At which pressure does Zn2Cd3HgTe6 (P3m1) reach a minimum direct gap of 1.360 eV, within 0.020 eV? Runs with HSE06@PBE in GPAW answer this. Before this step, each structure was relaxed with PBE. We can compute at 0, 1.5, 3, 4.5 and 6 GPa, and at no setting in between.

The starting run, at 0 GPa, yields 0.955 eV.

Run one sat at the edge of the available settings and came out too low. With one side left to search, 3 GPa is next. Result: 1.184 eV.

The last two runs put the target at about 5.3 GPa on a straight line. The closest setting, 6 GPa, gives 1.354 eV.

That meets the target of 1.360 eV within tolerance. Search closed after three runs.

All runs described above are listed below in the order they were made.

```
pressure (GPa)  minimum direct gap (eV)
0                                 0.955
3                                 1.184
6                                 1.354
```